At which pressure does the volume per atom of H4CSN2 (Pnma) reach 7.817 Å³ within 0.100 Å³? Determined by calculations with PET-OMat-S+D3(BJ) in UPET 0.3.1. Of all settings, only 0, 2, 4, 6 and 8 GPa can be used for runs.

Run 1 at 0 GPa: 10.346 Å³. The value so far is too high. Since pressure lowers the volume per atom, the next setting is 2 GPa, which gives 9.178 Å³. A straight line through the last two results points to about 4.3 GPa. The nearest setting, 4 GPa, gives 8.608 Å³.

The last two runs, joined by a straight line, put the target near 6.8 GPa. At 6 GPa, the closest setting available: 8.210 Å³. A straight line through the last two runs reaches the target at about 8.0 GPa. The nearest available setting, 8 GPa, gives 7.887 Å³. That matches 7.817 Å³ within tolerance, and the search stops here, after five runs.